The biaxial strain in the (001) plane needed for a given strain normal to the plane of CdCu2SnS4 (I-42m)

Calculations with PBEsol in GPAW 26.7.0 are used to find at which biaxial strain in the (001) plane the strain normal to the plane of CdCu2SnS4 (I-42m) equals -3.4 %, within 0.3 %. Calculations are available only at -2.4, -1.2, +1.2 and +2.4 %.

The first run, at +1.2 %, gives -1.6 %.

The value found up to this point is too high. A crystal that is stretched in a plane usually gets thinner across it, so the search moves to +2.4 %, where the result is -3.3 %. Since the value is now within the tolerance, no further runs are needed. The search took two runs in all.